One candidate at a time, the density of 16 crystals of three elements is calculated with LAK in VASP until one comes to 4.804 g/cm³ within 0.200 g/cm³. The table gives the known mean atomic mass for every candidate.

<table>
<tr><th>candidate</th><th>mean atomic mass (u)</th></tr>
<tr><td>Sc2AlN3 (P-3m1)</td><td>26.49</td></tr>
<tr><td>KMnBi (P4/nmm)</td><td>101.01</td></tr>
<tr><td>Ti3AlC (Pm-3m)</td><td>36.52</td></tr>
<tr><td>TaV2N3 (R32)</td><td>54.14</td></tr>
<tr><td>Ni3Cu3Sn2 (R-3m)</td><td>75.52</td></tr>
<tr><td>CaCO3 (R-3c)</td><td>20.02</td></tr>
<tr><td>TiSiGe (F222)</td><td>49.53</td></tr>
<tr><td>Si4GeC (P3m1)</td><td>32.83</td></tr>
<tr><td>KSbO3 (R-3)</td><td>41.77</td></tr>
<tr><td>V6SiGe (Pm-3)</td><td>50.80</td></tr>
<tr><td>ZnSnN2 (Pna2_1)</td><td>53.03</td></tr>
<tr><td>CsSrF3 (R-3c)</td><td>55.50</td></tr>
<tr><td>ScRuGe (P-62m)</td><td>72.89</td></tr>
<tr><td>K3AuO (Pm-3m)</td><td>66.05</td></tr>
<tr><td>TiNbSi2 (R-3m)</td><td>49.24</td></tr>
<tr><td>BSi2N (Pmm2)</td><td>20.25</td></tr>
</table>

Among crystals of three elements, a higher mean atomic mass has mostly gone with a higher density in earlier results. The choice follows this.

The search starts with ScRuGe, which gives 7.258 g/cm³.

Above target. Next is TiSiGe, whose mean atomic mass is lower, at 49.53 u. It returns 5.431 g/cm³.

By a linear estimate, the target corresponds to a mean atomic mass of about 41.51 u. Of the remaining candidates, KSbO3 is closest at 41.77 u. Its result is 4.495 g/cm³.

The straight line through the two latest results meets the target at a mean atomic mass near 44.33 u. The next candidate, TiNbSi2 (49.24 u), returns 4.809 g/cm³.

This crystal is the one sought, and the search ends.